Target formation energy within crystals that contain cadmium: candidate search

Sought is the crystal among 8 crystals that contain cadmium with a formation energy of -0.4842 eV/atom, within 0.0600 eV/atom. The formation energy is calculated one candidate at a time with r2SCAN in VASP. Values of volume per atom already calculated for the candidates are collected in the following table.

| candidate | structure | volume per atom (Å³) |
|---|---|---|
| ZnCd4Se5 | I-4m2 | 27.582 |
| KCdF3 | cubic perovskite | 17.021 |
| ZnCdHgTe3 | P3m1 | 33.063 |
| ZnCd3O4 | Pmmm | 12.383 |
| Mg2ZnCd3O6 | Cm | 13.964 |
| ZnCd5O6 | P31m | 15.606 |
| Cd2SnSe2S | I4mm | 23.594 |
| Mg2Cd3O5 | Imm2 | 14.342 |

Earlier results for crystals that contain cadmium show that those with a larger volume per atom mostly have a higher formation energy. This is used to guide the choice of candidates.

For Mg2ZnCd3O6, the first candidate, the formation energy comes out as -1.8241 eV/atom. Since the value is too low, ZnCd4Se5 is calculated next for its larger volume per atom of 27.582 Å³. The result is -0.7605 eV/atom. A linear estimate from the last two results places the target near a volume per atom of 31.120 Å³. The closest remaining candidate, ZnCdHgTe3 at 33.063 Å³, yields -0.4169 eV/atom. The search is recorded as unsuccessful after three runs. The volume per atom of the wanted crystal should lie between 27.582 Å³ and 33.063 Å³, as inferred from the results and the rule that guided the search. Among the untried candidates, none has a volume per atom in that range. Of the computed crystals, ZnCdHgTe3 came closest, at -0.4169 eV/atom.